Which of these 12 crystals that contain titanium has a formation energy of -1.6056 eV/atom, give or take 0.0700 eV/atom? One candidate at a time, PBE calculations in VASP 6.6.1 answer that. Here is the volume per atom for each candidate, taken from earlier calculations:

```
candidate           volume per atom (Å³)
Zr3TiNb2N6 (Pm)                    11.29
Hf2TiNiSi4 (Pm)                    15.42
Zr3Ti4NbSi8 (Pmm2)                 16.09
HfTi3VN5 (R3m)                      9.86
HfTiIn2Si2 (P-3m1)                 18.58
Ti2ZnPt (P4mm)                     15.78
Ti2MnCo (P4/mmm)                   13.08
TiZnBi2O6 (P4mm)                   14.05
TiMo (Imma)                        16.08
Ti2TaAlW4 (P4/mmm)                 16.25
Ti4PtSi3 (Pm)                      15.70
TiP (P6_3/mmc)                     15.50
```

Among crystals that contain titanium, a larger volume per atom mostly goes with a higher formation energy, at least in earlier results. That is a useful guide here.

The first candidate is Ti2TaAlW4, and its formation energy comes out as 0.0857 eV/atom. Too high. Moving to a smaller volume per atom, the next candidate is HfTi3VN5 at 9.86 Å³, giving -1.5645 eV/atom. This crystal matches -1.6056 eV/atom within tolerance, which ends the search.